At which biaxial strain in the (001) plane does the mean nearest-neighbour distance of ZrTi2Pb3O9 (P4mm) come to 2.048 Å, within 0.001 Å? Calculations with PBE in VASP are used to answer this. Calculations are available only at the following settings: 0, +0.75, +1.5 and +2.25 %.

Starting at 0 %, the calculation returns 2.038 Å.

It is known that stretching a crystal usually moves its atoms apart. As the value was too low, the search moved to +1.5 %, and the result was 2.048 Å. The deviation from the target is within the tolerance. The search therefore ends.